Calculations with r2SCAN in the unnamed code are used to find the pressure that brings the lattice parameter a of Sr3BiAs (Pm-3m) to 5.69 Å within 0.01 Å. Only the following settings can be evaluated: 0, 1.5, 3 and 4.5 GPa.

The search begins at 0 GPa, which gives 5.85 Å. At this stage the result is too high. It is known that pressure usually shortens the lattice parameters. The search therefore moves to 3 GPa, where the value is 5.69 Å. The result is close enough to the target, and the search stops after two runs.